The task is to bring the lattice parameter c of Ba2HfO4 (I4/mmm) to 13.0125 Å, within 0.0200 Å, by changing the pressure. Each run is a PBEsol calculation in GPAW. Only a fixed set of settings can be used. These are 0, 4, 8 and 12 GPa.

We start at 4 GPa. The result is 13.2566 Å. From physics we know that pressure usually shortens the lattice parameters. The current value is too high, so we move to 8 GPa. The result is 13.1280 Å. We draw a straight line through the last two results. It meets the target near 11.6 GPa. We run at 12 GPa, the closest setting, and get 13.0157 Å. It is within the tolerance. So three runs were enough to reach the target.